Looking for a target band gap among crystals that contain boron

Take 13 crystals that contain boron. We're looking for a band gap of 1.774 eV, to within 0.200 eV. We compute one candidate at a time, with PBEsol+D3(BJ) in GPAW. Before these runs, the structures had already been relaxed, using r2SCAN. What we know going in is the mean atomic mass of every candidate:

| candidate | mean atomic mass (u) |
|---|---|
| GaIn2B3Sb6 (P3m1) | 89 |
| AlBN2 (P3m1) | 16 |
| NaMgBO3 (C2/c) | 18 |
| LuB2C2 (P4/mbm) | 44 |
| AlBAs2 (I2_12_12_1) | 47 |
| LaLuB4C4 (P4/m) | 41 |
| AgGeBO4 (I-4) | 36 |
| LaB6 (Pm-3m) | 29 |
| B3Sb2As (Imm2) | 58 |
| B6AsP5 (Cm) | 25 |
| GaBAsP (R3m) | 47 |
| In2B2Sb3As (Pmm2) | 86 |
| AlIn3B2N6 (Cm) | 40 |

Here is a useful trend. Among crystals that contain boron, when the mean atomic mass is higher, the band gap is mostly smaller. Earlier results show this. We follow it. The first run is GaIn2B3Sb6, and it gives 0.000 eV. Below target. Next is AlBAs2, whose mean atomic mass is lower, at 47 u. We get 0.811 eV. That's below the target. We go for a lower mean atomic mass: AgGeBO4, with 36 u. Result: 1.700 eV. That is close enough to 1.774 eV. We are done after three runs.